**Selecting among crystals that contain phosphorus by density**

The question is which of 12 crystals that contain phosphorus has a density of 3.4 g/cm³, within 0.1 g/cm³. The density is calculated with r2SCAN in the unnamed code, for one candidate at a time. The table lists each candidate with its mean atomic mass, which is already known.

```json
[
  {"candidate": "YP", "structure": "zinc blende", "mean atomic mass (u)": 60},
  {"candidate": "AlGa3P4", "structure": "Cm", "mean atomic mass (u)": 45},
  {"candidate": "ZnSiP2", "structure": "chalcopyrite", "mean atomic mass (u)": 39},
  {"candidate": "NbP2", "structure": "cubic Laves", "mean atomic mass (u)": 52},
  {"candidate": "GaP", "structure": "I-4m2", "mean atomic mass (u)": 50},
  {"candidate": "In2BiP", "structure": "P-4m2", "mean atomic mass (u)": 117},
  {"candidate": "Ba3P2", "structure": "P-3m1", "mean atomic mass (u)": 95},
  {"candidate": "ZnGeP2", "structure": "chalcopyrite", "mean atomic mass (u)": 50},
  {"candidate": "Ga4AsP3", "structure": "P-43m", "mean atomic mass (u)": 56},
  {"candidate": "Ca3P2", "structure": "P-3m1", "mean atomic mass (u)": 36},
  {"candidate": "NaFe2P2", "structure": "P-3m1", "mean atomic mass (u)": 39},
  {"candidate": "Ga4Sb3P", "structure": "P3m1", "mean atomic mass (u)": 84}
]
```

For crystals that contain phosphorus, a higher mean atomic mass mostly goes with a higher density. The search uses this as a guide. The first candidate is Ba3P2. Its density comes out as 4.4 g/cm³. This is too high. So the next candidate should have a lower mean atomic mass. It is Ga4Sb3P, with a mean atomic mass of 84 u. It gives 5.3 g/cm³. Against the rule of thumb, Ga4Sb3P moved the result away from the target. So the mean atomic mass is only a rough guide. The search goes on. Since the value is too high, we choose ZnSiP2, with a lower mean atomic mass of 39 u, and obtain 3.4 g/cm³. So this crystal meets the target of 3.4 g/cm³. The search stops.